The task was to find which of 12 point defects in crystals that contain aluminium has a substitution energy of 1.323 eV, within 0.100 eV. The substitution energy was calculated for one candidate at a time with r2SCAN in VASP.

Earlier calculations had given the following values of change in volume per atom for the candidates.

| candidate | crystal structure | defect | change in volume (%) |
|---|---|---|---|
| La3Al11 | Immm | Sn-doped, cell of 28 atoms | 1.48 |
| GaAlN2 | P3m1 | Si-doped, cell of 48 atoms | 0.32 |
| MnAl2O4 | spinel | Bi-doped, cell of 56 atoms | 2.53 |
| GaAlAs2 | P3m1 | Be-doped, cell of 48 atoms | -1.22 |
| Al2AsP | R3m | Ge-doped, cell of 28 atoms | 0.73 |
| ThAl2 | cubic Laves | Ge-doped, cell of 24 atoms | -0.28 |
| Al3Ru4Mo | I4/mmm | Ir-doped, cell of 32 atoms | 0.11 |
| ZrAl | WC type | V-doped, cell of 36 atoms | -1.44 |
| ZnAlGaS4 | I-4 | Bi-doped, cell of 35 atoms | 4.81 |
| AlPt3 | I4/mcm | Pb-doped, cell of 32 atoms | 2.06 |
| AlGa2As3 | P3m1 | Pb-doped, cell of 24 atoms | 4.01 |
| Al3CoCuIr | P4mm | Si-doped, cell of 24 atoms | -0.58 |

The candidates were ordered using a trend found in earlier results for point defects in crystals that contain aluminium: those with a larger change in volume per atom mostly had a higher substitution energy.

The search started with Si-doped GaAlN2, which gave 3.090 eV. Since the value exceeded the target, Be-doped GaAlAs2 was chosen for its smaller change in volume per atom of -1.22 %. The result was 1.287 eV. The requirement was met, and no further crystals were examined.